We seek the shear strain between [0001] and [1-100] at which ScTlS2 (P6_3/mmc) has a mean nearest-neighbour distance of 2.742 Å, within 0.002 Å. The answer comes from SevenNet-0 calculations in SevenNet 0.13.0. The available settings are 0, +1.8, +3.6 and +5.4 %. No others can be used.

We start at 0 %. The result is 2.761 Å. The search started from an extreme setting. That run gave a value that was too high. All remaining settings therefore lie on one side. The next choice was +3.6 %, which gave 2.738 Å. The results at 0 % and +3.6 % lie on either side of the target. The next setting, +1.8 %, lies between them. It gives 2.749 Å. The search stops here with no match. The results for +1.8 % and +3.6 % enclose the target of 2.742 Å, but neither is close enough. Of the two, +3.6 % is closer, with 2.738 Å. A linear estimate puts the target at about +2.9 %.